Sought is the strain along [0001] under uniaxial stress at which GaN (wurtzite) has a volume per atom of 11.54 Å³ (within 0.01 Å³). Calculations with r2SCAN in GPAW 26.7.0 are used for this. Runs can be performed at the following settings only: -3.6, -2.4, -1.2 and 0 %.

A first run at 0 % gives 11.68 Å³. It is known that stretching a crystal usually gives it more volume. With the current value too high, the search was therefore moved to −1.2 %, which gave 11.60 Å³. A straight line through the last two runs reaches the target at about −2.1 %. The nearest available setting, −2.4 %, gives 11.53 Å³. Since the tolerance is satisfied, the search stops at this point, after three runs.

The runs are summarised below in the order in which they were made.

```
strain (%),volume per atom (Å³)
0,11.68
-1.2,11.60
-2.4,11.53
```